Calculations with PBE+D3(BJ) in VASP are used to find the biaxial strain in the (0001) plane at which the density of NbWSe2S2 (P3m1) equals 6.8 g/cm³ to within 0.1 g/cm³. Within this work, runs are possible at -3, -1.5, 0, +1.5 and +3 % and at no other settings.

Starting at 0 %, the calculation gives 7.2 g/cm³. It is known that stretching a crystal usually lowers its density. With the present value too high, the next run therefore uses +1.5 %, which yields 7.0 g/cm³. Drawing a straight line through the last two results puts the target at about +3.0 %, so the next run is at +3 %, the nearest setting available. It gives 6.8 g/cm³. This meets the target: at +3 %, the result is 6.8 g/cm³, reached after three runs.